For Tc (fcc), the goal is a density of 10.0 g/cm³, with a tolerance of 0.2 g/cm³. The setting to vary is the share of Tc replaced by Co, and each run is a WC calculation in Quantum ESPRESSO. The available runs cover 0, 25, 50, 75 and 100 % and nothing in between.

At 0 %, the first calculation yields 11.5 g/cm³. The search began at one boundary of the settings, where the value proved too high. Moving to the only side left, it tries 25 % and finds 11.2 g/cm³. The last step was in the right direction but too small. Pushing on to 50 % gives 10.9 g/cm³. The result is closer, but not yet at the target, so we continue to 100 % and get 9.4 g/cm³. Treating the change between the last two runs as linear, we expect the target near 80 %. The run at 75 %, the nearest available, gives 10.4 g/cm³. Between 75 % and 100 %, neighbours among the available settings, the results bracket the target of 10.0 g/cm³ without either landing inside the tolerance. 75 % comes closest, at 10.4 g/cm³. Linear interpolation places the target at about 85 %.